The aim is to find, among 13 crystals that contain antimony, one with a maximum zone-centre phonon frequency without LO shift of 370.22 cm⁻¹, within 20.00 cm⁻¹. Candidates are calculated one after the other with PET-MAD-S 1.6 in UPET 0.3.1. The table lists the bulk modulus of every candidate, taken from earlier calculations.

| candidate | structure | bulk modulus (GPa) |
|---|---|---|
| Cd3SbP | Pmm2 | 46 |
| Ga5Sb4N | I-4 | 59 |
| Ga2In2Sb3As | Pm | 48 |
| Ga6Bi5Sb | Cm | 43 |
| Al3SbPN | P3m1 | 80 |
| AlB3Sb2P2 | Amm2 | 105 |
| Al6GaSbAs6 | Cm | 64 |
| LiSbTe2 | R-3m | 30 |
| GaIn2Sb3 | I-4m2 | 44 |
| Ga2BSb2As | P3m1 | 66 |
| BiSbO4 | Cmmm | 150 |
| Al2Ga3Sb2As3 | Imm2 | 59 |
| La3Pt3Sb4 | I-43d | 69 |

Previous results on crystals that contain antimony indicate that the maximum zone-centre phonon frequency without LO shift is mostly higher when the bulk modulus is higher. This trend directs the search.

1. Run 1: AlB3Sb2P2, with a maximum zone-centre phonon frequency without LO shift of 668.51 cm⁻¹.
2. Above target, so the next candidate is Al2Ga3Sb2As3, with a lower bulk modulus of 59 GPa. It gives 359.47 cm⁻¹.

The crystal meets the criterion, so no further candidate is needed. Total: two runs.